## Choosing the pressure for a target volume per atom in Al2O3 (R-3c)

The task is to find the pressure at which the volume per atom of Al2O3 (R-3c) reaches 8.494 Å³, within 0.010 Å³. We answer this with PBEsol calculations in VASP. Runs can only be done at the following settings: 0, 2, 4 and 8 GPa.

Starting at 8 GPa, we obtain 8.305 Å³.

The result so far is too low. Since pressure lowers the volume per atom, the next run uses 2 GPa, which gives 8.495 Å³. The result lies within the tolerance, which completes the search.